# Selecting among crystals that contain molybdenum by maximum zone-centre phonon frequency without LO shift

The search covers 12 crystals that contain molybdenum, looking for a maximum zone-centre phonon frequency without LO shift of 395.9 cm⁻¹ with a tolerance of 20.0 cm⁻¹. Each candidate is calculated separately with PBEsol in VASP. For all candidates, the mean atomic mass is available beforehand:

| candidate | mean atomic mass (u) |
|---|---|
| Ti3Ru2Mo (P4/mmm) | 73.62 |
| NbCoRuMo (Pmmm) | 87.21 |
| Li2VMoO4 (C2/m) | 28.10 |
| MnAl2Mo3 (P4mm) | 66.13 |
| VMoSi4 (C2/m) | 43.21 |
| Ta2HgMo (Heusler) | 164.61 |
| TiMoC2 (P4/mmm) | 41.96 |
| ZrVMo2 (P2/m) | 83.52 |
| Ta2Mo3 (I4/mmm) | 129.95 |
| TaMoN2 (P4/mmm) | 76.23 |
| MoC (WC type) | 53.98 |
| Na2MoSnO6 (R-3) | 35.66 |

Within crystals that contain molybdenum, those with a higher mean atomic mass have mostly shown a lower maximum zone-centre phonon frequency without LO shift in earlier results, and the selection follows this rule.

First, Li2VMoO4 is calculated, giving a maximum zone-centre phonon frequency without LO shift of 648.2 cm⁻¹.

A value that is too high calls for a higher mean atomic mass, so Ti3Ru2Mo, whose mean atomic mass is 73.62 u, is calculated next, giving 348.2 cm⁻¹.

From a linear estimate, the target should correspond to a mean atomic mass of about 66.38 u. Next is MnAl2Mo3, whose mean atomic mass of 66.13 u is nearest to that, giving 355.1 cm⁻¹.

This is too low, so a crystal with a lower mean atomic mass is next: MoC, with 53.98 u. It gives 608.8 cm⁻¹.

At this point the search is closed without a result. Its guiding rule and the values obtained so far require mean atomic mass between 53.98 u and 66.13 u. The untried candidates all lie outside this window. The nearest computed value was MnAl2Mo3's, at 355.1 cm⁻¹.